# Locating the biaxial strain in the (0001) plane at which Al5GaAs5P (P3m1) reaches the wanted density

Goal: find the biaxial strain in the (0001) plane at which the density of Al5GaAs5P (P3m1) reaches 4.615 g/cm³, within 0.007 g/cm³. We run SevenNet-l3i5 calculations in SevenNet 0.13.0. The only settings we can calculate are -2.25, -1.5, -0.75 and 0 %.

We start at 0 % and get 4.593 g/cm³.

So far the value is too low, and stretching a crystal usually lowers its density. This points to -0.75 % as the next setting. It gives 4.628 g/cm³.

The target of 4.615 g/cm³ lies between the results for -0.75 % and 0 %, which are neighbouring settings, but neither result falls within the tolerance. The closest is -0.75 %, with 4.628 g/cm³. A straight line between the two results reaches the target at about -0.47 %. The search ends without a match.